Screening crystals that contain indium for a wanted band gap

Among 11 crystals that contain indium, one with a band gap of 1.143 eV (tolerance 0.100 eV) is sought. Each candidate is calculated in turn with r2SCAN in GPAW. Before these calculations, the structures were relaxed using LDA. Each candidate's mean atomic mass is known beforehand and given below.

```
candidate   structure  mean atomic mass (u)
Al3In3As5P       P3m1                  69.2
LuGaIn2O6          R3                  57.0
ZnIn2Se2S2       Cmm2                  73.9
ScGaIn2O6          R3                  44.0
YInAu4          F-43m                 165.3
In2AsP          P-4m2                  83.9
Ga3InAs3P          Pm                  72.5
NaInF4           R-3m                  35.6
GaInAs2         P-4m2                  83.6
GaInAsP           R3m                  72.6
In3AsPN          P3m1                  77.4
```

Among crystals that contain indium, a higher mean atomic mass has mostly gone with a smaller band gap in earlier results, and the choice follows this.

1. First: YInAu4, giving 0.000 eV.
2. Too low, hence In2AsP, with mean atomic mass 83.9 u, which is lower. It gives 0.749 eV.
3. Linear estimate from the last two results: mean atomic mass about 41.1 u. Closest remaining: ScGaIn2O6 at 44.0 u, result 3.248 eV.
4. The last two results, joined by a straight line, point to a mean atomic mass near 77.6 u. In3AsPN, at 77.4 u, comes nearest and gives 0.000 eV.
5. A straight line through the last two results puts the target at a mean atomic mass of about 65.6 u. Nearest among those left is Al3In3As5P (69.2 u), which gives 1.164 eV.

So this crystal is the one sought.